Which of the crystals of space group P3m1 has the wanted density

Which of 12 crystals of space group P3m1 has a density of 5.386 g/cm³, within 0.200 g/cm³? To find out, we calculate the density with PBEsol in GPAW for one candidate after another. The following table lists the known mean atomic mass of each candidate.

| candidate | mean atomic mass (u) |
|---|---|
| TiAlCo | 45 |
| Si5Ge4Sn3 | 66 |
| Co5CuPt2 | 94 |
| Ca3SiS | 36 |
| TiTeO | 64 |
| Ru2SiGe | 76 |
| LaLuSc2Se6 | 88 |
| MgCd3SeS3 | 67 |
| Hg6Te5Se | 160 |
| MgCd3TeSe3 | 91 |
| MgZnBiI | 106 |
| NbSi7Ge4C4 | 39 |

We rely on a trend seen in earlier results for crystals of space group P3m1. Those with a higher mean atomic mass mostly have a higher density. The first candidate is NbSi7Ge4C4, whose density comes out at 4.447 g/cm³. Too low. Moving to a higher mean atomic mass, the search takes TiAlCo, at 45 u, which returns 5.334 g/cm³. The search therefore ends with this crystal.